# Finding the share of Si replaced by Ge that sets the longitudinal speed of sound of Si (diamond)

Which share of Si replaced by Ge brings the longitudinal speed of sound of Si (diamond) to 5.5 km/s? We accept results within 0.1 km/s. Each run is done with GPAW at the r2SCAN level. Only the settings 0, 25, 62.5, 87.5 and 100 % are available for runs.

The search begins at 0 %, with a result of 9.0 km/s. The opening run used one end of the settings. Its value is above what we want. Only the settings on one side can help now. With 62.5 %, the result is 6.2 km/s. From a linear estimate, the target lies at about 78 %. We pick 87.5 %, the nearest available setting, and get 5.5 km/s. This value is close enough to the target of 5.5 km/s. The search took three runs.

All runs from this page are collected here. They appear in the order they were made.

| share replaced (%) | longitudinal speed of sound (km/s) |
|---|---|
| 0 | 9.0 |
| 62.5 | 6.2 |
| 87.5 | 5.5 |